Calculations with PET-OMat-S in UPET serve to determine the share of Sb replaced by As at which Al4Sb3P (P-43m) reaches a mean nearest-neighbour distance of 2.473 Å, within 0.005 Å. The accessible settings are limited to 0, 33.3, 66.7 and 100 %, and no intermediate values can be run.

The first run, at 0 %, gives 2.541 Å.

With the first run at the end of the available range and its result too high, all remaining candidates lie on one side. 33.3 % is tried next and gives 2.509 Å.

From a linear estimate through the last two runs, the target lies near 71 %. The run at 66.7 %, the closest available, gives 2.474 Å.

Here the result falls within the tolerance, which concludes the search.